The question was at which share of As replaced by Sb the volume per atom of Ga2In3As2P3 (Cm) would reach 25.605 Å³, within 0.100 Å³, and we answered it with PBE calculations in CP2K. Only the settings 0, 25, 50 and 100 % are admissible for the calculations.

We started at 100 % and got 28.148 Å³. That first run, at the outermost setting, gave a value that was too high. Nothing lay past it, so we went the other way to 50 %, and the result was 26.852 Å³.

Joining the last two results with a straight line pointed to about 2 % for the target. The run at 0 %, the nearest available setting, gave 25.658 Å³. That landed within the tolerance, which ended the search.